## Screening crystals that contain sodium for a wanted value of the density

The density is to be calculated with rev-vdW-DF2 in CP2K, one crystal at a time, until one of 14 crystals that contain sodium is found with a value of 4.194 g/cm³, within 0.100 g/cm³. The mean atomic mass of each candidate is already known and is listed below.

```
candidate,structure,mean atomic mass (u)
NaZn2AlTe4,I-42m,86.4
Na2TlWF6,Fm-3m,54.8
NaInBr4,R-3m,76.2
Na3SbS4,I-43m,39.9
Na2O,antifluorite,20.7
NaPF6,Fm-3m,21.0
NaSrP,P-62m,47.2
KNaCl2,P-3m1,33.2
NaLi3Cl4,Pm-3m,23.2
NaLiSc2S4,P4/mmm,31.0
CsRbNaScF6,P4/nmm,40.0
NaInO,P4/mmm,51.3
NaCu3Ru2S6,C2/m,50.7
CsRbNaScF6,F-43m,40.0
```

Among crystals that contain sodium, a higher mean atomic mass has mostly gone together with a higher density in earlier results. The search uses this as a guide.

1. Candidate 1 is NaSrP, giving 3.107 g/cm³.
2. Since the value is too low, the next crystal should have a higher mean atomic mass. The choice is NaInBr4, at 76.2 u, and it yields 4.264 g/cm³.

This crystal is the one that was looked for, so the search ends here.